Goal: a band gap of 1.261 eV for ZnSiN2 (P3m1), within 0.007 eV, by choice of pressure. The runs are done with SCAN in GPAW. These calculations start from structures relaxed with PBEsol. Only the settings 0, 1.5, 3 and 4.5 GPa are available for runs.

A first run at 3 GPa returns 1.218 eV.

Since the value is too low and the direction is unknown, we try 4.5 GPa. This gives 1.260 eV. This meets the target of 1.261 eV within the tolerance, and the search stops.